## Matching a prescribed minimum direct gap within a set of crystals that contain antimony

Which of 11 crystals that contain antimony has a minimum direct gap of 2.69 eV, within 0.10 eV, is settled here by calculating the candidates one after another with HSE06@PBE in GPAW. All calculations start from structures relaxed earlier with r2SCAN.

The mean atomic mass is already known for every candidate and is listed below.

| candidate | mean atomic mass (u) |
|---|---|
| AlSbO4 (I-4) | 35.46 |
| Cs2AgSbCl6 (Fm-3m) | 70.81 |
| RbSb2 (C2/m) | 109.66 |
| AlGa3SbAs3 (Cm) | 72.83 |
| Cs3Sb (P6_3/mmc) | 130.12 |
| NbSbO4 (Pna2_1) | 46.44 |
| K2AgSbS4 (Fddd) | 54.51 |
| Na3SbSeS3 (R3m) | 45.74 |
| Li2AgSbBr6 (Fm-3m) | 72.29 |
| KSb2 (C2/m) | 94.21 |
| K2AgSbI6 (Fm-3m) | 106.92 |

Within crystals that contain antimony, earlier results show that the minimum direct gap is mostly smaller where the mean atomic mass is higher. This tendency guides the selection. A first calculation for K2AgSbS4 yields 2.94 eV. The result is too high, so the next candidate should have a higher mean atomic mass: Cs2AgSbCl6, at 70.81 u, which gives 3.33 eV. Moving away from the target, the result for Cs2AgSbCl6 runs against the rule of thumb, and mean atomic mass evidently is not all that counts. The search goes on. Since the value is too high, a crystal with a higher mean atomic mass is chosen next. This is KSb2, with 94.21 u, and it gives 1.20 eV. From a straight line through the last two points, a mean atomic mass of about 77.84 u should meet the target. The nearest candidate left is AlGa3SbAs3, at 72.83 u, giving 1.05 eV. The result for AlGa3SbAs3 moved away from the target, against the rule of thumb, so mean atomic mass is not all that counts. The search continues. Next comes Li2AgSbBr6, chosen for its lower mean atomic mass of 72.29 u because the last result was too low, and it yields 2.71 eV. This crystal is therefore the one that was sought.